**Selecting a crystal by bulk modulus among crystals that contain germanium**

PBEsol calculations in VASP are run one candidate at a time to find which of 13 crystals that contain germanium has a bulk modulus of 42.55 GPa, within 7.00 GPa.

Each candidate's mean nearest-neighbour distance, known from earlier calculations, is given in the following table.

| candidate | structure | mean nearest-neighbour distance (Å) |
|---|---|---|
| BaSrHfGeO6 | F-43m | 2.110 |
| Ge4TeSe3 | Cmmm | 2.795 |
| SiGeSn2O8 | Cmm2 | 1.874 |
| ZrHfGe2O8 | I-4m2 | 1.811 |
| Mg2TiGeO6 | R3 | 1.903 |
| GeTeO4 | Cmmm | 1.960 |
| TaWGe4 | P4/mmm | 2.712 |
| Ge2TeSe | R3m | 2.748 |
| Si7Ge | P-4m2 | 2.360 |
| Mg2Ge | Pnma | 2.706 |
| GeBiTe2 | P2/m | 3.091 |
| GeSnS4 | I-4 | 2.256 |
| Si7Ge | P3m1 | 2.358 |

Among crystals that contain germanium, a larger mean nearest-neighbour distance has mostly gone with a lower bulk modulus in earlier results. The search uses this as a guide.

BaSrHfGeO6 is the first candidate. Its bulk modulus is 179.59 GPa. Since the result is too high, Ge2TeSe is chosen for its larger mean nearest-neighbour distance (2.748 Å). It gives 47.03 GPa. Here the result falls within the tolerance, identifying this crystal as the one looked for.